We searched for the uniaxial strain along y that gave BeTe (zinc blende) a volume per atom of 23.31 Å³, within 0.06 Å³. The calculations used r2SCAN in the unnamed code. Runs were possible only at -2.26, -2.21, 0 and +3.13 %.

At 0 %, the first run gave 22.63 Å³. We had a value that was too low. The physics was clear: stretching a crystal usually gives it more volume. So +3.13 % came next. Its result was 23.34 Å³. The target was 23.31 Å³, and this result fell within the tolerance. The search ended.